### The strain along a shortest lattice vector under uniaxial stress at which WMoSe2S2 (single layer) attains a chosen band gap

Here the question is at which strain along a shortest lattice vector under uniaxial stress the band gap of WMoSe2S2 (single layer) comes to 1.399 eV (within 0.010 eV). Calculations with r2SCAN in GPAW provide the answer. Runs are available at 0, +0.8, +1.6 and +3.2 % and at no other settings.

A first run at 0 % returns 1.597 eV. Because the first run was already at a limit of the range and came out too high, the remaining choices all fall on one side. +0.8 % was next in line and produced 1.574 eV. Since the previous step had not gone far enough, we moved further in the same direction, to +3.2 %, which gives 1.406 eV. This meets the target of 1.399 eV within the tolerance, which concludes the search.